For W2TeSe3 (single layer), the biaxial strain in its plane yielding a minimum direct gap of 1.402 eV to within 0.020 eV is sought. PBE calculations with VASP 6.6.1 are used for this purpose. The accessible settings were limited to 0, +0.8, +1.6 and +3.2 %, and no intermediate values were considered.

A value of 1.320 eV results from the initial calculation at +0.8 %. This falls short of the target, and with only one run available the direction of change is unknown. A run at 0 % gives 1.402 eV. With this value, the target of 1.402 eV is reached within the tolerance after two runs, and the search was stopped.